Finding the share of Ti replaced by Zr that gives BaTiO3 (cubic perovskite) a target mean nearest-neighbour distance

Goal: a mean nearest-neighbour distance of 2.1968 Å for BaTiO3 (cubic perovskite), within 0.0080 Å, by varying the share of Ti replaced by Zr. All runs use PET-MAD-S 1.6+D3(BJ) in UPET 0.3.1. Each run must use one of the following settings: 0, 25, 50, 75 and 100 %.

The first run, at 75 %, gives 2.2181 Å. To find the direction from a result that is too high, a second run is made at 50 %, giving 2.1783 Å. Between 50 % and 75 %, two neighbouring settings, the result passes 2.1968 Å without either run falling within the tolerance. The best available setting is 50 %, with 2.1783 Å, and a linear estimate puts the target at about 62 %.